# The volume per atom of crystals of three elements: locating a target value

Calculations with SevenNet-l3i5 in SevenNet are used to search 12 crystals of three elements for one with a volume per atom of 9.945 Å³, within 0.800 Å³. Only one candidate is calculated at a time. The mean atomic mass of each candidate is already known and is listed below.

| candidate | mean atomic mass (u) |
|---|---|
| HgPtSi (half-Heusler) | 141.3 |
| Ta2WC3 (C2/m) | 97.0 |
| TiIn3N4 (Pm-3m) | 56.0 |
| TiNb5N6 (P-3m1) | 49.7 |
| Hf7TiC5 (Cm) | 104.4 |
| CsMgBr3 (P6_3/mmc) | 79.4 |
| AlBiO3 (R3m) | 56.8 |
| HfTi4N5 (R-3m) | 44.0 |
| Al2GaSb3 (I-4m2) | 81.5 |
| Cd4TeSe3 (P3m1) | 101.8 |
| Ag3PO4 (P-43n) | 52.3 |
| Na2TaBr6 (Fm-3m) | 78.5 |

The selection is guided by earlier results for crystals of three elements, in which a higher mean atomic mass mostly accompanies a larger volume per atom.

Na2TaBr6 is calculated first. The result is 31.733 Å³. Since the result exceeds the target, the next candidate should have a lower mean atomic mass. HfTi4N5 is chosen (44.0 u), and 10.032 Å³ is obtained. The crystal sought has thus been found, after two runs.